## Finding the biaxial strain in the (0001) plane that gives Si3Ge4Pb (P3m1) a chosen density of states near the Fermi level

For Si3Ge4Pb (P3m1), the density of states near the Fermi level should reach 0.176 states/eV per atom, within 0.004 states/eV per atom. The biaxial strain in the (0001) plane needed is found with PBEsol in GPAW. The choice is limited to -4.5, -3, -1.5 and 0 %, since runs are possible only there.

The first run, at 0 %, gives 0.160 states/eV per atom.

Too low at the end of the range: the first run leaves only one side to search. Running −1.5 % next gives 0.178 states/eV per atom.

This is within the tolerance, so the search ends after two runs.